We look among 11 crystals of space group I4mm that contain copper for a longitudinal speed of sound of 6.43 km/s within 0.08 km/s, calculating one candidate after another with PBEsol in the unnamed code. Candidates with their known mean atomic mass:

| candidate | mean atomic mass (u) |
|---|---|
| BaGa3Cu | 82.01 |
| Zr4Ti4Cu3Ag | 71.24 |
| AlCuRu | 63.87 |
| BaAl3Cu | 56.36 |
| Y4Cu4Se3SO4 | 58.92 |
| Y4Cu4SeS3O4 | 53.06 |
| AlCoCu | 49.82 |
| Zr4Ti4CuAg3 | 78.63 |
| ZrTaCu | 111.91 |
| TiAlCu | 46.13 |
| ZrHfCu | 111.09 |

Guide: for crystals of space group I4mm that contain copper, earlier results show a lower longitudinal speed of sound mostly where the mean atomic mass is higher.

1. The first candidate is ZrHfCu, with a longitudinal speed of sound of 4.44 km/s.
2. Below the target, so a lower mean atomic mass is needed: Y4Cu4SeS3O4, at 53.06 u, gives 5.16 km/s.
3. The result is too low. TiAlCu, with the lower mean atomic mass of 46.13 u, follows and gives 6.42 km/s.

This crystal is therefore the answer, found after three runs.